Searching crystals of space group Cc for a target band gap

The search covers 9 crystals of space group Cc and seeks a band gap of 3.51 eV, within 0.20 eV, using HSE06@PBE in GPAW for one candidate after another. The calculations use crystal structures relaxed beforehand with another method, r2SCAN.

Below, the table shows the mean atomic mass of each candidate, available beforehand.

```
candidate  mean atomic mass (u)
SiGeSnTe6                109.45
MgInSiN3                  34.87
Mg2HfGeO6                 39.57
AlGaS3                    38.58
SiGeO4                    27.45
WSnO5                     54.65
AlIn3As4                  83.89
SnO2                      50.24
Ga3As2P                   65.00
```

In earlier results for crystals of space group Cc, the band gap is mostly smaller when the mean atomic mass is higher. The candidates are chosen with this in mind.

Starting with SnO2, the search obtains 3.88 eV. The value is too high, so WSnO5, with a higher mean atomic mass of 54.65 u, comes next and gives 3.47 eV. This matches the target of 3.51 eV, and the search ends after two runs.